### Selecting one of the crystals that contain scandium by its formation energy

PBE calculations in GPAW 26.7.0 are run on 11 crystals that contain scandium, one at a time, until one shows a formation energy of −2.04 eV/atom within 0.10 eV/atom. Each candidate's mean nearest-neighbour distance is already available from earlier calculations, as shown here.

| candidate | structure | mean nearest-neighbour distance (Å) |
|---|---|---|
| ScAlP2 | R3m | 2.435 |
| LaScNb2O8 | I-4 | 1.954 |
| ScRu | CsCl type | 2.779 |
| ScGaO3 | R3m | 2.047 |
| ScTaGe2O6 | Fm-3m | 2.159 |
| LuScP2O8 | I-4m2 | 1.676 |
| SrScMnFeO6 | R3 | 2.019 |
| ScIn2N3 | P-3m1 | 2.304 |
| ScSn3As4 | Pm-3m | 2.869 |
| ScBiO3 | R3c | 2.111 |
| ScTaO4 | I-4m2 | 2.006 |

Among crystals that contain scandium, a larger mean nearest-neighbour distance has mostly gone with a higher formation energy in earlier results, and the search uses this. For LuScP2O8, the first candidate, the calculated formation energy is −2.87 eV/atom. To raise the value, the next choice has a larger mean nearest-neighbour distance: LaScNb2O8, with 1.954 Å, giving −3.06 eV/atom. Contrary to what its mean nearest-neighbour distance suggests, the value for LaScNb2O8 moved away from the target. Factors other than the mean nearest-neighbour distance matter, and the search goes on. To raise the value, the next choice has a larger mean nearest-neighbour distance: ScIn2N3, with 2.304 Å, giving −0.40 eV/atom. A linear estimate from the last two results places the target near a mean nearest-neighbour distance of 2.088 Å. The closest candidate left is ScBiO3, at 2.111 Å, which yields −2.35 eV/atom. A straight line through the last two results puts the target at a mean nearest-neighbour distance of about 2.142 Å. Of the remaining candidates, ScTaGe2O6 comes nearest (2.159 Å) and gives −1.97 eV/atom. This crystal is the one that was looked for, so the search ends after five runs.